For TiO2 (P4_2/mnm), the biaxial strain in the (100) plane giving an in-plane stress of 3.773 GPa within 0.700 GPa is sought by calculation (PBE, CP2K 2026.2). Only the following settings are open for runs: -2.4, -1.2, +1.2 and +2.4 %.

At +2.4 % the first run gives 7.527 GPa.

Value too high at this point. Because more stretching needs more tensile stress, the correction points toward +1.2 %. Run at +1.2 %: 3.686 GPa. That meets the target 3.773 GPa within tolerance. Search stopped after two runs.